Screening crystals of four elements for a target band gap

The task is to find which of 13 crystals of four elements has a band gap of 4.28 eV, within 0.20 eV. We shall calculate the band gap with PBEsol in Quantum ESPRESSO, taking one candidate after another. Before we start, here is the mean atomic mass of each candidate, which is known in advance.

```
candidate,structure,mean atomic mass (u)
Sc2Ga3InN6,R3,41.5
Mn4Fe4CO,Pmmm,47.1
Zn2GaAgS4,I-4,54.6
GaInCu2S4,I-4,55.0
ZrTi2VSi4,Pmmm,43.8
ZrSiGe2O8,Cmmm,32.7
Co2PdRu2Si10,R3m,47.2
CsKSiF6,F-43m,34.9
Li6AsPO8,P23,17.2
MnFeNiPd,P4mm,69.0
CaLiGaP2,I-4m2,35.7
BaCaCr2O6,P4/mmm,37.7
Al2Ga2SbN3,Cm,44.6
```

We can use earlier results for crystals of four elements here: those with a higher mean atomic mass mostly have a smaller band gap, so this guides the choice. The search starts with MnFeNiPd, for which we obtain 0.00 eV. That is too low, so we pick a crystal with a lower mean atomic mass: ZrTi2VSi4, whose mean atomic mass is 43.8 u. It gives 0.00 eV. We are below the target, so we go to Li6AsPO8, whose mean atomic mass is lower at 17.2 u. This gives 4.42 eV. That falls within the tolerance, so the search among the crystals is complete.